The aim is to find the pressure at which the lattice parameter a of Al2Ru (Fddd) reaches 4.64 Å, to within 0.01 Å. Calculations with PBEsol in VASP are used for this. The choice of setting is confined to 0, 2, 4 and 8 GPa.

At 0 GPa, the first result is 4.70 Å. So far the value is too high. It is known that pressure usually shortens the lattice parameters. Accordingly, 4 GPa is tried next and gives 4.67 Å. A straight line through the last two runs reaches the target at about 8.0 GPa. The nearest available setting is 8 GPa, which gives 4.64 Å. That is close enough to 4.64 Å, and the search finishes here.